# Strain along [0001] under uniaxial stress as a control on the density of Al5W (P6_322)

The task is to find the strain along [0001] under uniaxial stress at which Al5W (P6_322) has a density of 5.950 g/cm³, to within 0.004 g/cm³. The calculations use LDA in VASP 6.6.1. Only the settings -0.8, 0, +0.8 and +1.6 % are available for runs.

A first run at 0 % returns 5.925 g/cm³.

So far the result is too low. We know that stretching a crystal usually lowers its density. This points to −0.8 % as the next setting, which gives 5.953 g/cm³.

The value is close enough to the target, so the search ends after two runs.